Goal: an ionisation energy of 2.772 eV, to within 0.100 eV. The candidates are 14 films that contain potassium. PBEsol calculations in VASP are run for one at a time. Below is the band gap of each candidate, taken from earlier calculations.

\begin{tabular}{lrrr}
\hline
candidate & crystal structure & film & band gap (eV) \\
\hline
K2BiSbTe4(010) & C2/m & 4.5 Å & 1.480 \\
KCdSb(100) & P4/nmm & 4.8 Å & 0.559 \\
KBrO3(11-20) & – & 12 Å, O at the surface & 3.998 \\
CsK2I3(110) & – & 10 Å, K at the surface & 2.908 \\
KSn2AsBr2(11-20) & P-6m2 & 8.3 Å & 0.504 \\
CsKS(110) & half-Heusler & 8.2 Å & 1.671 \\
KNa2SbS4(001) & I-42m & 3.9 Å & 2.408 \\
KC(100) & Immm & 11.7 Å & 2.982 \\
KNaF2(11-20) & R-3m & 3.5 Å & 5.039 \\
KScO2(11-20) & R-3m & 9.6 Å & 2.733 \\
KLaTiO4(100) & P4/nmm & 5.7 Å & 2.351 \\
K3Sb(110) & Fm-3m & 8.9 Å & 0.165 \\
K2MgCl4(100) & I4/mmm & 12.3 Å & 4.414 \\
KInI2(010) & – & 12 Å, K at the surface & 1.317 \\
\hline
\end{tabular}

A rule from earlier results applies to films that contain potassium. Those with a larger band gap mostly have a higher ionisation energy. So the band gap guides the choice.

Candidate one is K2BiSbTe4(010). Its calculated ionisation energy is 4.257 eV.

Above target, so the search turns to a smaller band gap. K3Sb(110) has 0.165 eV and gives 2.840 eV.

This is within the tolerance. It is the crystal we were looking for.